# Tuning the minimum direct gap of In2SiGeO7 (Cm) through the biaxial strain in the (001) plane

Which biaxial strain in the (001) plane brings the minimum direct gap of In2SiGeO7 (Cm) to 4.49 eV, within 0.02 eV? HSE06@PBE calculations in GPAW 26.7.0 give the answer. Before these calculations, the crystal structures had been relaxed with PBEsol. Settings are limited to -2, -1, 0, +1 and +2 %.

The search starts at 0 %, which gives 4.34 eV.

This is below the target. With a single run the direction is unclear, so +1 % is tried next: 4.23 eV.

From the last two runs, a straight line points to about -1.4 %. Running at the nearest setting, -1 %, gives 4.45 eV.

The last step went the right way but not far enough, so the next run goes further, to -2 %: 4.55 eV.

Between the neighbouring settings -2 % and -1 % the result crosses the target 4.49 eV, yet both miss the tolerance. -1 % is the closest, at 4.45 eV, and a straight line between the two results meets the target at roughly -1.4 %.

Below are all runs from this page, in the order they were made.

| strain (%) | minimum direct gap (eV) |
|---|---|
| 0 | 4.34 |
| 1 | 4.23 |
| -1 | 4.45 |
| -2 | 4.55 |